I want the lattice parameter a of SiSn (zinc blende) to come to 5.9028 Å, within 0.0200 Å, and I search for the share of Sn replaced by Ge that achieves this with r2SCAN calculations in VASP 6.6.1. I can only run the calculations at 0, 25, 50, 75 and 100 %, so the answer must be picked from these settings.

Starting at 75 %, I obtain 5.6645 Å.

This is too low, and one run does not tell me which way to go. So I make a second run at 100 %, which gives 5.5441 Å.

I fit a straight line to the last two runs and read off about 26 %. The run at 25 %, the nearest available setting, gives 5.8986 Å.

This is within the tolerance of the target, so I stop here after three runs.

I summarize the runs described so far in this table, keeping the order in which they were done.

```json
[
  {"share replaced (%)": 75, "a (Å)": 5.6645},
  {"share replaced (%)": 100, "a (Å)": 5.5441},
  {"share replaced (%)": 25, "a (Å)": 5.8986}
]
```